## Mean nearest-neighbour distance of GaN (zinc blende) as a function of share of N replaced by P

For GaN (zinc blende), the share of N replaced by P is sought at which the mean nearest-neighbour distance equals 2.160 Å to within 0.010 Å. The runs are done with optB88-vdW in CP2K. Runs are available only at 0, 25, 50, 75 and 100 %.

The search starts at 100 %, which gives 2.390 Å. With the extreme setting, the first result was too high. The search therefore continued on the one remaining side with 50 %, which gave 2.135 Å. The target lies between the results at 50 % and 100 %, so the next run is at 75 %. It gives 2.197 Å. The target of 2.160 Å falls between the results of the neighbouring settings 50 % and 75 %. No setting lies between them, and neither result is within the tolerance. 50 % gives the closest value, 2.135 Å. Linear interpolation estimates the crossing at about 60 %.